Search among crystals that contain silicon for a crystal with a set mean nearest-neighbour distance

Among 15 crystals that contain silicon, a crystal with a mean nearest-neighbour distance of 2.49 Å, within 0.03 Å, is sought. Candidates are calculated one after the other with SevenNet-l3i5 in SevenNet 0.13.0. The mean atomic mass of each candidate is already known and is listed below.

```json
[
  {"candidate": "La2NiSiO6 (P-1)", "mean atomic mass (u)": 46.06},
  {"candidate": "TiSiO4 (Pnc2)", "mean atomic mass (u)": 23.32},
  {"candidate": "TaNiSi (half-Heusler)", "mean atomic mass (u)": 89.24},
  {"candidate": "ZrHf2SiO8 (Pm)", "mean atomic mass (u)": 50.36},
  {"candidate": "InPt5Si (P4/mmm)", "mean atomic mass (u)": 159.76},
  {"candidate": "SiGe2PbO8 (Pmmm)", "mean atomic mass (u)": 42.38},
  {"candidate": "TiSiSn2O8 (Immm)", "mean atomic mass (u)": 36.78},
  {"candidate": "CaNi2Si (P6_3/mmc)", "mean atomic mass (u)": 46.39},
  {"candidate": "HfTi3Si8 (C222)", "mean atomic mass (u)": 45.56},
  {"candidate": "ZrHfSi2O8 (P2)", "mean atomic mass (u)": 37.82},
  {"candidate": "Pt2Si (Pnma)", "mean atomic mass (u)": 139.41},
  {"candidate": "Si2SnCO8 (P3m1)", "mean atomic mass (u)": 26.24},
  {"candidate": "HfSi3O8 (C222)", "mean atomic mass (u)": 32.56},
  {"candidate": "PdPt2Si3 (P4mm)", "mean atomic mass (u)": 96.81},
  {"candidate": "ZrSiO4 (P-3m1)", "mean atomic mass (u)": 30.55}
]
```

The selection is guided by a trend seen in earlier results for crystals that contain silicon: where the mean atomic mass is higher, the mean nearest-neighbour distance is mostly larger as well.

1. A first calculation was made for HfSi3O8, giving 1.82 Å.
2. To bring the result up, a candidate with a higher mean atomic mass is needed. The next calculation is for PdPt2Si3, with a mean atomic mass of 96.81 u, and gives 2.48 Å.

Since this crystal meets the target, it is taken as the result of the search, which required two runs.